The question is at what pressure the mean nearest-neighbour distance of SrCl2 (fluorite) reaches 2.9278 Å, to within 0.0050 Å. It is answered by calculations with PBEsol in VASP. Runs can only be done at 0, 1.5, 3 and 4.5 GPa. Nothing in between is available.

Starting at 0 GPa, the result is 2.9940 Å. 3 GPa was chosen next because pressure usually brings the atoms closer together and the last value was too high. It comes out at 2.9277 Å. With 2.9277 Å at 3 GPa, the target of 2.9278 Å is met, and the search ends after two runs.